Objective: find the biaxial strain in the (001) plane at which the volume per atom of B3Sb2As (Imm2) reaches 16.19 Å³ within 0.03 Å³. Each run is a PBEsol calculation in Quantum ESPRESSO. Runs are available only at the following settings: -1.5, -0.75, 0, +0.75 and +1.5 %.

First run: setting 0 %, result 16.37 Å³. As stretching a crystal usually gives it more volume, a value that is too high indicates on which side to continue. The next run uses -0.75 % and yields 16.20 Å³. The result agrees with the target of 16.19 Å³ within the tolerance. The search is complete after two runs.